# Searching crystals of the Cu3Au type for a given linear thermal expansion coefficient at 300 K

Calculations with PET-OMAD-S in UPET are run on 9 crystals of the Cu3Au type in turn. The aim is a linear thermal expansion coefficient at 300 K of 13 ×10⁻⁶/K. The tolerance is 1 ×10⁻⁶/K. Earlier calculations provide the starting data. The table lists the bulk modulus for each candidate.

```
candidate  bulk modulus (GPa)
Au3Pt                     187
Ag3Au                     123
Cu3Au                     151
AuPd3                     173
Ni3Ge                     208
Pt3Ir                     295
SrBi3                      47
ScPd3                     147
ScGa3                      78
```

Earlier results cover crystals of the Cu3Au type. They show that a higher bulk modulus mostly comes with a smaller linear thermal expansion coefficient at 300 K. The workflow uses this to pick candidates. Candidate one is SrBi3. It yields 23 ×10⁻⁶/K. This result is too high. The next candidate therefore has a higher bulk modulus. It is Au3Pt, with a bulk modulus of 187 GPa. Its result is 13 ×10⁻⁶/K. The target of 13 ×10⁻⁶/K is met by this crystal. The search stops after two runs.